Pressure needed for a given volume per atom in MgMoN2 (P6_3/mmc)

For MgMoN2 (P6_3/mmc), the aim is to locate the pressure at which the volume per atom equals 9.36 Å³ within 0.03 Å³. The runs below were done with PET-OMat-S in UPET. For this question the available runs cover 0, 4, 8, 12 and 16 GPa only.

The opening run is made at 0 GPa and comes out at 9.80 Å³.

So far the result is too high. It is known that pressure lowers the volume per atom, so 4 GPa is the natural next step, and it gives 9.64 Å³.

Taking a straight line through the previous two runs, the target falls at about 11.0 GPa, and the closest setting that can be used, 12 GPa, produces 9.37 Å³.

The result lies within the allowed deviation from the target, so the search ends after three runs.